The task is to find the biaxial strain in the (001) plane at which the band gap of InBN2 (P-4m2) reaches 0.669 eV, within 0.006 eV. This is answered by calculations with PBE+D3 in Quantum ESPRESSO 7.5. The settings for which runs can be made are limited to -3, -2, -1 and 0 %. Values between or beyond these cannot be calculated.

The first run, at 0 %, gives 0.739 eV. The first run, at the extreme setting, gave a value that was too high, which leaves only one direction open. The run at −2 % comes next and yields 0.670 eV. The target is thus met within the tolerance, and the search concludes after two runs.